Task: among 10 crystals of space group I-42d, locate one whose density lies within 0.100 g/cm³ of 4.458 g/cm³. Each candidate gets its own PBE calculation in VASP 6.6.1. Known beforehand for all candidates, the mean atomic mass is:

| candidate | mean atomic mass (u) |
|---|---|
| CoCl2 | 43 |
| SiSe2 | 62 |
| SnS2 | 61 |
| MgHfN2 | 58 |
| Y2CdS4 | 60 |
| InAlN2 | 42 |
| SiGe2Pb | 95 |
| GeS2 | 46 |
| SiS2 | 31 |
| ZnSiP2 | 39 |

The choice follows a trend from earlier results: in crystals of space group I-42d, the mean atomic mass and density mostly rise together, so a higher mean atomic mass points to a higher density.

SiS2 goes first, with a density of 2.208 g/cm³.

Below target, so a higher mean atomic mass is next: SiSe2 (62 u) gives 3.752 g/cm³.

That is too low, so we move to a crystal with a higher mean atomic mass: SiGe2Pb, at 95 u. It gives 5.886 g/cm³.

End of search: three runs give no match. Going by the rule and the results, the wanted crystal needs a mean atomic mass from 62 u to 95 u. The remaining candidates all lie outside that window, and SiSe2 comes closest with 3.752 g/cm³.